### Biaxial strain in the (001) plane that gives BaTiO3 (cubic perovskite) the wanted volume per atom

Calculations with PET-MAD-S 1.6 in UPET are used to find a suitable biaxial strain in the (001) plane for BaTiO3 (cubic perovskite). The target is a volume per atom of 12.854 Å³. The tolerance is 0.030 Å³. Calculations are restricted to the settings -1.5, -0.75, 0, +0.75 and +1.5 %.

Run one uses 0 %. It yields 12.739 Å³.

The current value is too low. It is known that stretching a crystal usually gives it more volume. The search therefore moves to +1.5 %, which gives 12.992 Å³.

Fitting a straight line to the last two runs gives an estimate of +0.68 %. The run is made at +0.75 %, the nearest available setting. The result is 12.865 Å³.

This meets the tolerance. The workflow ends the search.